Which strain along [001] under uniaxial stress puts the mean nearest-neighbour distance of AlIn3Cu4O8 (P2/m) at 1.8998 Å, allowing 0.0007 Å either way? Runs with r2SCAN in VASP 6.6.1 provide the answer. Runs were possible at a fixed set of values, namely -1, -0.5, 0, +0.5 and +1 %.

A first run at 0 % returns 1.9066 Å. The value stands too high at this point. Because stretching a crystal usually moves its atoms apart, the right move is clear. The search goes to -0.5 %. There it finds 1.9029 Å.

The last two runs define a straight line. It hits the target at roughly -0.92 %. At -1 %, the nearest setting, the value is 1.8998 Å. It lies within the tolerance of the target. No further run is needed.